Among 9 crystals that contain zinc, the search looks for a minimum direct gap of 1.355 eV, within 0.100 eV. Each candidate is calculated in turn with GLLB-SC in GPAW. Before these calculations, each structure was relaxed with PBE. The mean atomic mass of each candidate is already known:

```
candidate,structure,mean atomic mass (u)
MgZnF4,I4_1/amd,28
ZnSe,zinc blende,72
CdZnS2,P-4m2,60
CaZnCdS3,P3m1,52
Zn2CdS3,Imm2,57
SrZn2As2,P-3m1,74
MgZnO2,Pmn2_1,30
Zn5CdSe3S3,P3m1,64
CaZnCd2O4,Pm,49
```

Earlier results for crystals that contain zinc show that those with a higher mean atomic mass mostly have a smaller minimum direct gap. This guides the choice here. Calculated first, SrZn2As2 has a minimum direct gap of 0.466 eV. Below the target. A lower mean atomic mass is tried with Zn5CdSe3S3 (64 u), which gives 2.138 eV. A linear estimate gives a mean atomic mass of about 69 u. The closest remaining candidate is ZnSe, at 72 u, with 2.078 eV. No match found. The expected mean atomic mass runs from 72 u to 74 u, based on the results so far and the search rule. No untried candidate lies in this interval. The nearest result was that of ZnSe, at 2.078 eV.